Screening of crystals with the cubic perovskite structure for a specified bulk modulus

To find which of 14 crystals with the cubic perovskite structure reaches a bulk modulus of 129.40 GPa to within 8.00 GPa, candidates were calculated in turn using MACE-MPA-0 as implemented in MACE 0.3.16.

Earlier calculations give the formation energy for each candidate, as shown below.

```json
[
  {"candidate": "CsPbBr3", "formation energy (eV/atom)": -1.4579},
  {"candidate": "BaHfS3", "formation energy (eV/atom)": -1.8170},
  {"candidate": "SrGeS3", "formation energy (eV/atom)": -0.7695},
  {"candidate": "RbPbBr3", "formation energy (eV/atom)": -1.3967},
  {"candidate": "CaSiO3", "formation energy (eV/atom)": -2.9446},
  {"candidate": "NaSbO3", "formation energy (eV/atom)": -1.6464},
  {"candidate": "HfSnO3", "formation energy (eV/atom)": -2.5922},
  {"candidate": "ScAlO3", "formation energy (eV/atom)": -3.0043},
  {"candidate": "PbZrO3", "formation energy (eV/atom)": -2.5386},
  {"candidate": "SrHfSe3", "formation energy (eV/atom)": -1.4509},
  {"candidate": "BaTiO3", "formation energy (eV/atom)": -3.2195},
  {"candidate": "CsGaCl3", "formation energy (eV/atom)": -1.4809},
  {"candidate": "CaNbO3", "formation energy (eV/atom)": -2.8048},
  {"candidate": "BaTiSe3", "formation energy (eV/atom)": -1.4202}
]
```

Among crystals with the cubic perovskite structure, a higher formation energy has in earlier results mostly gone with a lower bulk modulus, which served as a guide in choosing the next candidate. Starting with RbPbBr3, the calculation gives a bulk modulus of 20.09 GPa. Since the value falls short of the target, the next candidate is HfSnO3, whose formation energy is lower at -2.5922 eV/atom. Its result is 165.25 GPa. Drawing a straight line through the last two points suggests a formation energy of roughly -2.2969 eV/atom, and PbZrO3, at -2.5386 eV/atom, is the closest candidate left. Its value is 160.39 GPa. As the value is above the target, BaHfS3 is chosen next for its higher formation energy of -1.8170 eV/atom, and it gives 69.40 GPa. The search ended without a match. Taken together, the results and the rule that guided the search place the sought crystal at a formation energy between -2.5386 eV/atom and -1.8170 eV/atom, yet none of the remaining candidates falls within that interval. The closest value obtained was that of PbZrO3, at 160.39 GPa.